The aim was to find the thickness of a film with (001) faces at which the band gap of Na3AsS4 (P-42_1c) reached 1.60 eV, within 0.03 eV. This was determined by calculations with PBEsol in VASP 6.6.1. These calculations were performed on structures relaxed in advance with PBE. Only the settings 7.2, 10.8, 14.4 and 18 Å were accessible to the calculations.

At 10.8 Å, the initial calculation yielded 1.79 eV. The value was above the target. To establish the direction of change, a second run was made at 18 Å, and it gave 1.60 eV. This value satisfied the tolerance set for the target, and the search finished after two runs in total.